**Determination of the pressure at which NiAu3 (Cu3Au type) reaches a specified change in volume per atom**

The aim is to determine the pressure for which NiAu3 (Cu3Au type) attains a change in volume per atom of −3.3 %, within a tolerance of 0.2 %. The calculations are carried out in CP2K 2026.2 with PBE. Calculations are available only at the following settings: 2, 4, 6 and 8 GPa.

The first run, at 4 GPa, gives −2.4 %. The value is too high, and one run alone does not indicate how the setting should change. A second calculation at 2 GPa yields −1.2 %. A straight line through the last two runs reaches the target at about 5.5 GPa. The nearest available setting is 6 GPa, which gives −3.4 %. This is close enough to the target of −3.3 % to satisfy the tolerance. The search therefore ends, having required three runs.